In this exercise, the biaxial strain in the (100) plane is varied until the volume per atom of WSi2 (I4/mmm) lies within 0.02 Å³ of 13.31 Å³. The volume per atom is calculated with PBE in CP2K. Keep in mind that calculations are possible at -2.25, -1.5, -0.75 and 0 % only.

Starting at 0 %, the result is 13.62 Å³. So far the result is too high, and it is known that stretching a crystal usually gives it more volume. The search therefore continues with −1.5 % and obtains 13.32 Å³. Since this is within the tolerance, no further runs are needed. In total the search took two runs.